The task is set for H4C8N (P-1). At which pressure does its effective electron mass come to 1.720 mₑ, within 0.040 mₑ? Calculations with rVV10 in the unnamed plane-wave code are used to answer this. The runs are limited to 0, 1, 2, 3 and 4 GPa.

A first run at 3 GPa gives 1.572 mₑ. Too low a value is obtained. One run does not show the direction. A second run is therefore made at 4 GPa, with 1.442 mₑ. From a linear estimate, the target is expected near 1.9 GPa. So 2 GPa is used, as the closest setting. The result is 1.712 mₑ. With this, the tolerance is met after three runs. No further runs are made.